The target is an ionisation energy of 4.842 eV, within 0.080 eV. The candidates are 13 films with (001) faces that contain selenium. One candidate at a time is calculated with PBEsol in Quantum ESPRESSO.

Earlier calculations give the band gap of each candidate. The table lists these values.

```
candidate       crystal structure                     film  band gap (eV)
Si5Se2O8(001)                   –   9 Å, Se at the surface           2.38
Hf3Se2O4(001)                   –   8 Å, Se at the surface           0.95
CdSe2O5(001)                 C2/c                    5.2 Å           3.31
CaSeO4(001)                I4_1/a                    8.7 Å           3.53
Ti3SeO5(001)                    –  14 Å, Se at the surface           1.58
Os3Te2Se4(001)                  –   9 Å, Te at the surface           0.20
PdPtSe4(001)               P2_1/c                   11.8 Å           0.20
Na3PSeS3(001)                   –  14 Å, Se at the surface           2.12
PbSe(001)               rock salt                   15.3 Å           0.58
Os3Se4S2(001)                   –    9 Å, S at the surface           0.24
Pb3Se2S(001)                 Immm                   12.8 Å           0.73
OsSe2(001)                   Pa-3                    5.9 Å           0.22
Ti3Se2O4(001)                   –   7 Å, Se at the surface           0.62
```

This search draws on earlier results for films with (001) faces that contain selenium. In those, the ionisation energy was mostly higher when the band gap was larger. The next candidate is chosen accordingly. The calculation for PdPtSe4(001) comes first. Its ionisation energy is 4.670 eV. A result that is too low calls for a larger band gap. The candidate Os3Se4S2(001) has 0.24 eV. It yields 4.956 eV. The value is too high. The search moves to a smaller band gap. For OsSe2(001), with 0.22 eV, the result is 4.804 eV. With this result the search is complete after three runs. This crystal is the answer.